**Finding the pressure that gives SiO2 (P3_221) a chosen lattice parameter a**

At what pressure does the lattice parameter a of SiO2 (P3_221) reach 4.4589 Å, to within 0.0200 Å? We answer this with calculations using PBEsol in Quantum ESPRESSO 7.5. Only the settings 0, 4, 8 and 16 GPa are open to calculation, and no values in between can be tried.

Our first calculation is made at 0 GPa. It gives 4.9429 Å. So far the value is too high. Physics gives a clear hint here: pressure usually shortens the lattice parameters. Following that hint, we move to 4 GPa and obtain 4.7664 Å. Drawing a straight line through the last two results, we expect the target at roughly 11.0 GPa. We run at 8 GPa, the closest available setting, and obtain 4.6439 Å. A linear estimate from the last two runs puts the target near 14.0 GPa. The nearest setting we can use is 16 GPa, and it gives 4.4625 Å. That is close enough to the target of 4.4589 Å, so we stop.